Matching a target mean nearest-neighbour distance within crystals that contain aluminium

Sought is a crystal among 14 crystals that contain aluminium whose mean nearest-neighbour distance lies within 0.040 Å of 2.491 Å. Calculations use PBE+D3(BJ) in VASP, one candidate after another.

For all candidates, the mean atomic mass is given below:

| candidate | mean atomic mass (u) |
|---|---|
| Al3SbAs2 (I-4m2) | 58.8 |
| AlGa3O6 (R3) | 33.2 |
| AlPd4RuI2 (I4/mmm) | 100.9 |
| LaAlTe3 (P3m1) | 109.7 |
| ScAlTeSe2 (R3m) | 71.5 |
| AlB7N8 (Amm2) | 13.4 |
| MgAl2S4 (R-3m) | 29.5 |
| Al2InBN4 (Cm) | 29.5 |
| MgAl2SnO6 (P-3m1) | 29.3 |
| Al2GaAs3 (I-4m2) | 58.1 |
| AlGaCl6 (C2) | 38.7 |
| Al2CuSnO6 (P-3m1) | 33.2 |
| Al4TeSeS2 (R3m) | 47.3 |
| Al2CdSnO6 (P-3m1) | 38.1 |

Earlier results for crystals that contain aluminium show that those with a higher mean atomic mass mostly have a larger mean nearest-neighbour distance. This guides the choice of the next candidate.

Candidate one, Al4TeSeS2, has a mean nearest-neighbour distance of 2.438 Å.

That is too low, so a crystal with a higher mean atomic mass comes next: Al2GaAs3, with a mean atomic mass of 58.1 u. It gives 2.455 Å.

Here the crystal meets the target of 2.491 Å, and no further candidates need checking.